Finding the thickness of a film with (101) faces that gives GeO2 (rutile) the wanted mean nearest-neighbour distance

The question addressed here is at which thickness of a film with (101) faces the mean nearest-neighbour distance of GeO2 (rutile) reaches 1.811 Å, within 0.004 Å, and calculations with the unnamed plane-wave code at the PBEsol level are used to answer it. Only the settings 4.8, 7.3, 9.7 and 12.1 Å are accessible to the calculations, which restricts the comparison to these points.

A calculation at 4.8 Å provides the starting value of 1.747 Å. A value that is too low at the very end of the range leaves only the settings on one side to be tried, and the search accordingly moved to 7.3 Å, where the result was 1.785 Å. Moving in the right direction without yet reaching the target, the search proceeds to 12.1 Å, where the result is 1.829 Å. The target lies between the results at 7.3 Å and 12.1 Å, so the next run is made at 9.7 Å, in between, and gives 1.813 Å. This lies within the tolerance, and the search ended there.